**Selection of crystals of three elements by maximum zone-centre phonon frequency without LO shift**

Starting from 11 crystals of three elements, candidates were calculated one by one with rev-vdW-DF2 in VASP to find one with a maximum zone-centre phonon frequency without LO shift of 157 cm⁻¹, within 30 cm⁻¹. The mean atomic mass of every candidate was already known and is listed below.

| candidate | structure | mean atomic mass (u) |
|---|---|---|
| PbZrO3 | P4mm | 69 |
| LiPO2 | P4mm | 17 |
| SnSO | P3m1 | 56 |
| GaInSe2 | R3m | 86 |
| SnPbI4 | R-3m | 139 |
| WTeS | R3m | 114 |
| SiCO4 | Cmmm | 17 |
| Ge2TeSe | P4/mmm | 88 |
| BSbP2 | P-3m1 | 49 |
| Bi2Te2Se | R3m | 150 |
| Sn2H2S | C2/m | 54 |

Among crystals of three elements, a higher mean atomic mass mostly went with a lower maximum zone-centre phonon frequency without LO shift in earlier results, and the search made use of this.

First, BSbP2 was calculated, giving 781 cm⁻¹. The value exceeded the target, so the search moved to a higher mean atomic mass, taking WTeS (114 u). It gave 385 cm⁻¹. Since the value was too high, SnPbI4 was calculated next, as its mean atomic mass of 139 u was higher. The result was 141 cm⁻¹. With this, the crystal matching 157 cm⁻¹ had been found, after three runs.